Calculations with GLLB-SC in GPAW are used to find at which biaxial strain in the (0001) plane the band gap of PbSbAsO6 (P312) equals 3.01 eV, within 0.05 eV. The calculations start from structures that had already been relaxed with PBE. Calculations are available only at -1, 0, +1 and +2 %.

The calculation at 0 %, the first in the series, gives 3.36 eV. Too high so far. A second run at +2 % is needed to see which way to go, and it gives 2.92 eV.

The runs at 0 % and +2 % lie on either side of the target, so +1 %, between them, is tried. It gives 3.15 eV. Neither +1 % nor +2 % gives a result within the tolerance, even though they are neighbours and the target of 3.01 eV lies between their results. The closer one is +2 %, at 2.92 eV. A straight-line estimate puts the target at about +1.6 %.